Finding a suitable mean nearest-neighbour distance among crystals of space group P3m1

The aim is to find, among 11 crystals of space group P3m1, a crystal with a mean nearest-neighbour distance of 2.48 Å, allowing 0.02 Å. Calculations with SevenNet-0 in SevenNet are done for one candidate after another. The table below lists the mean atomic mass of each candidate, which is already known.

| candidate | mean atomic mass (u) |
|---|---|
| Al2Ga4PN5 | 36 |
| ZnHg2Te3 | 142 |
| Li3LaSeC | 42 |
| ZrHfSnO6 | 54 |
| Zn2CdSeS2 | 64 |
| In5BN6 | 56 |
| Zn2CdHgS4 | 72 |
| SiGe6Sn | 73 |
| VSiC2 | 26 |
| Cd6SeS5 | 76 |
| Si3SnC2 | 38 |

Earlier results for crystals of space group P3m1 show that those with a higher mean atomic mass mostly have a larger mean nearest-neighbour distance. This trend guides the choice among the candidates.

A first calculation on Zn2CdSeS2 yields 2.43 Å. Since the value is too low, we move to a crystal with a higher mean atomic mass, namely Zn2CdHgS4 at 72 u. Its result is 2.42 Å. Against the guiding tendency, Zn2CdHgS4 ends up further from the target, a reminder that the mean atomic mass is not all that counts. We carry on. Being below the target, this result leads us to Cd6SeS5, which has a higher mean atomic mass of 76 u. The calculation returns 2.58 Å. Being above the target, this result leads us to SiGe6Sn, which has a lower mean atomic mass of 73 u. The calculation returns 2.49 Å. This crystal is therefore the one being looked for, and the search stops.